# Locating a wanted change in volume per atom among point defects in crystals that contain aluminium

Among 10 point defects in crystals that contain aluminium, one with a change in volume per atom of 3.159 % within 0.100 % is the goal. We compute the change in volume per atom candidate by candidate with GFN1-xTB in tblite 0.8.0. Previous calculations fix the distance to the site's neighbours of every candidate. The table below gathers these results.

```
candidate    crystal structure                                                                defect  mean distance to neighbours (Å)
Al2GaIn2P5                 R3m                                            Sb-doped, cell of 30 atoms                            2.628
AlGa2As2P                   Pm                                            Mg-doped, cell of 24 atoms                            2.502
Al4Ga4As5P3                 Pm                                            Si-doped, cell of 32 atoms                            2.334
GaAlAs2                  I-4m2                                            Te-doped, cell of 32 atoms                            2.690
Al3Ga5As8                 P3m1                                            Si-doped, cell of 48 atoms                            2.357
AlInAsP                    R3m  Zn-doped, −1.5% biaxial strain in the (0001) plane, cell of 28 atoms                            2.510
Al3Ga4As7                  R3m                                            Cd-doped, cell of 42 atoms                            2.680
Al4As3P                   Amm2                                            Hg-doped, cell of 64 atoms                            2.654
GaAlP2                  Pmn2_1                       25% Cd, +1.5% biaxial strain in the (001) plane                            2.670
AlGa3In2P6                  Cm                                                                25% Cd                            2.641
```

Earlier results indicate that, within point defects in crystals that contain aluminium, the change in volume per atom is mostly larger where the distance to the site's neighbours is larger. This trend guides the selection.

The first candidate is Si-doped Al4Ga4As5P3, and its change in volume per atom is 0.101 %. Too low, so we pick a crystal with a larger distance to the site's neighbours. The choice is Te-doped GaAlAs2, at 2.690 Å, which gives 3.193 %. This meets the target of 3.159 %, so this crystal is the one sought.